We determine, through calculations with PBE in VASP, the biaxial strain in the (100) plane at which the density of states near the Fermi level of BaSrCoNiO5 (Pmmm) equals 0.74 states/eV per atom within 0.01 states/eV per atom. Only the settings -4.5, -3, -1.5 and 0 % were available for the calculations, and any answer must be drawn from them.

The search opens with a run at 0 %, which gives 0.81 states/eV per atom. With the first run at a limit of the range and its value too high, the search could move in one direction only. It turned next to −1.5 %, and the result was 0.77 states/eV per atom. Drawing a straight line through the last two results places the target near −2.6 %. The run at −3 %, the nearest possible setting, gives 0.74 states/eV per atom. This lies within the tolerance, so the search ends here.